At what share of Bi replaced by Mg does the density of LiBi (P4/mmm) reach 6.013 g/cm³, within 0.300 g/cm³? Calculations with PET-OMat-S in UPET answer this question. Only the settings 0, 25, 50, 75 and 100 % can be computed.

The first run, at 100 %, gives 1.294 g/cm³.

The opening run sat at one end of the range of settings. Its value is too low. This leaves only the settings on one side. The search continues with 75 %, which yields 3.144 g/cm³.

By a linear estimate, the target lies at about 36 %. The closest setting we can use is 25 %, which gives 6.111 g/cm³.

This lies within the tolerance. The search ends here.